We searched 11 crystals that contain gallium for a formation energy of -1.812 eV/atom within 0.060 eV/atom, calculating one candidate at a time with SevenNet-l3i5 in SevenNet.

The known mean atomic mass of each candidate:

\begin{tabular}{lr}
\hline
candidate & mean atomic mass (u) \\
\hline
AlGaSbP (R3m) & 62 \\
GaIn4As4P (I4mm) & 86 \\
ZnGa2PbO6 (P-6m2) & 51 \\
GaCuF4 (Cmmm) & 35 \\
Lu3GaInN5 (R3m) & 78 \\
Ga3SbAs2 (I-4m2) & 80 \\
Ga2In2Te3Se (Fmm2) & 104 \\
Al3GaAg4O8 (R-3m) & 44 \\
Cs2AlGaS4 (C2) & 61 \\
GaPd5Pb (R3m) & 116 \\
Zn3AlGaO6 (Pm) & 35 \\
\hline
\end{tabular}

Earlier results show that, for crystals that contain gallium, the formation energy is mostly higher when the mean atomic mass is higher. This guides which candidate comes next. The first candidate is Cs2AlGaS4, with a formation energy of -1.216 eV/atom. Too high. Next is GaCuF4, with the lower mean atomic mass of 35 u, giving -2.052 eV/atom. From a straight line through the last two points, the mean atomic mass should be near 42 u. We choose Al3GaAg4O8, with 44 u, and obtain -1.775 eV/atom. That is within tolerance. This crystal is the one looked for, and the search ends.